At which pressure does the lattice parameter a of MoAsBr (R3m) reach 3.2136 Å, within 0.0010 Å? This is answered with LDA calculations in CP2K. The available settings are limited to 0, 0.5, 1 and 2 GPa.

Run 1 at 0 GPa yields 3.2345 Å. The last result was too high. Given that pressure usually shortens the lattice parameters, 1 GPa is chosen next. It yields 3.2243 Å.

The last two runs, joined by a straight line, put the target near 2.05 GPa. The run at 2 GPa, the closest setting available, gives 3.2141 Å. This meets the target of 3.2136 Å within tolerance, so no further runs are needed.